We want to find the share of As replaced by P at which Al3Ga2InAs6 (Cm) has a band gap of 0.7 eV, to within 0.1 eV. The calculations use PBEsol in VASP. Calculations can be done at 0, 33.3, 50, 75 and 100 % and at no other settings.

We start at 33.3 % and get 0.9 eV. Too high so far. A second run at 50 %, to learn the direction, gives 1.1 eV. The value moved away from the target, so the next run is at 0 %, in the opposite direction, giving 0.6 eV. This is within the tolerance, and no further runs are needed. For exactly 0.7 eV, interpolation between the runs gives about 11.1 %.